The aim is to identify, among 9 crystals that contain selenium, one with a band gap of 0.901 eV (within 0.070 eV), calculating candidates one after another with PBEsol+D3 in GPAW. Structural relaxation had been carried out separately with HSE06+D3, prior to the calculations reported here.

The mean atomic mass is already known for every candidate and is listed below.

```
candidate  structure  mean atomic mass (u)
Se2C            Cmce                  56.7
As2Se3          C2/m                  77.4
Ga8Se5S3        P3m1                  65.6
Se2C            Pbcn                  56.7
Se2C            Pa-3                  56.7
Sb2Se3          Pnma                  96.1
Se2C          rutile                  56.7
HgSe            Pnma                 139.8
GaSe             R3m                  74.3
```

The choice of candidates was guided by earlier results for crystals that contain selenium, in which those with a higher mean atomic mass mostly show a smaller band gap. The search opens with Se2C (Pbcn), whose band gap comes out at 2.422 eV. As the value is above the target, As2Se3 is chosen next for its higher mean atomic mass of 77.4 u, and it gives 0.490 eV. The linear estimate based on the last two results is a mean atomic mass of about 73.0 u. Of the candidates not yet calculated, GaSe (74.3 u) lies nearest and yields 0.920 eV. This crystal is therefore the one sought, and the search ends here.